Search over biaxial strain in the (001) plane for the mean nearest-neighbour distance of Sr2LaNbO6 (Pmm2)

The question is which biaxial strain in the (001) plane brings the mean nearest-neighbour distance of Sr2LaNbO6 (Pmm2) to 2.123 Å, within 0.001 Å. It is answered with PET-OMat-S in UPET 0.3.1. The data set covers -3, -1.5, 0, +1.5 and +3 % and no other settings.

The first run, at 0 %, gives 2.116 Å. The last value was too low. It is known that stretching a crystal usually moves its atoms apart. The next run therefore uses +3 %, and the result is 2.123 Å. This matches the target of 2.123 Å within the tolerance. The search stops after two runs.